You wanted to know which of the 14 crystals of space group Pm that contain nitrogen has a density of 4.268 g/cm³, within 0.100 g/cm³. Since the density has to be calculated for one candidate at a time, I ran them one after another with LDA in CP2K 2026.2. Below is a table of the candidates with their mean atomic mass, known in advance.

\begin{tabular}{lr}
\hline
candidate & mean atomic mass (u) \\
\hline
In6As4PN & 86 \\
Mg3Al2Si3N8 & 20 \\
Ga3InN4 & 48 \\
Y2AlGa3In2N8 & 47 \\
ZrSi2GeSn2N8 & 41 \\
Al6As4PN & 42 \\
Al2Ga2PN3 & 33 \\
In3BSb2N2 & 78 \\
AlGa5N6 & 38 \\
Y2GaInN4 & 52 \\
Sc2GaAsN4 & 36 \\
Al2GaBN4 & 24 \\
Ga6As4PN & 64 \\
MgZn2Al2Si3N8 & 25 \\
\hline
\end{tabular}

For crystals of space group Pm that contain nitrogen, earlier results show the mean atomic mass and density mostly rise together: where the mean atomic mass is higher, the density is mostly higher as well. That guided the choice. For Y2AlGa3In2N8, the first one I calculated, the result was 5.787 g/cm³. That is too high, so next I took a crystal with a lower mean atomic mass: Mg3Al2Si3N8, whose mean atomic mass is 20 u. It gave 3.228 g/cm³. A linear estimate from the last two results gives a mean atomic mass of roughly 31 u, so I took Al2Ga2PN3, the nearest of those left at 33 u, and got 4.364 g/cm³. That makes this crystal the one being looked for, and the search stops here.